Out of 8 crystals of space group C2/m that contain tungsten, we look for one with a density of states near the Fermi level of 0.39 states/eV per atom, within 0.02 states/eV per atom, and compute the density of states near the Fermi level one candidate at a time with PW91 in FLEUR MaX-R8.1. We don't relax the structures in these runs. That step uses PBEsol, a different method, and happens first. The mean atomic mass is known for each crystal, and we list it below:

```
candidate,mean atomic mass (u)
WP2,81.9
W4Mo3,146.2
Al2W3,121.1
Ti2W3,129.5
WMoSi4,65.4
CrWB8,32.2
Ta3W4,182.6
Ta2W3,182.7
```

Among crystals of space group C2/m that contain tungsten, a higher mean atomic mass mostly goes with a higher density of states near the Fermi level, judging by earlier results. That guides our choice here. We try CrWB8 first and find 0.11 states/eV per atom. That is too low, so we pick a crystal with a higher mean atomic mass: WP2, at 81.9 u, which gives 0.27 states/eV per atom. The linear estimate from our last two results points to a mean atomic mass of about 119.2 u. We take Al2W3, nearest at 121.1 u, and get 0.40 states/eV per atom. So this is the crystal we are looking for, and we stop after three runs.